This search concerned the share of O replaced by Se needed for GeO2 (P3_121) to reach a volume per atom of 13.346 Å³, within 0.600 Å³. The volume per atom was calculated with PBEsol, using the unnamed plane-wave code. Runs were possible at 0, 66.7, 83.3 and 100 % and at no intermediate or further settings.

The search began at 83.3 %, which gave 24.383 Å³. The value lay above the target, but one run did not indicate the direction of change. A second run at 66.7 % gave 22.508 Å³. The result had moved towards the target but fell short, and the next run, at 0 %, gave 13.638 Å³. The search was therefore finished, having reached 13.346 Å³ within the tolerance.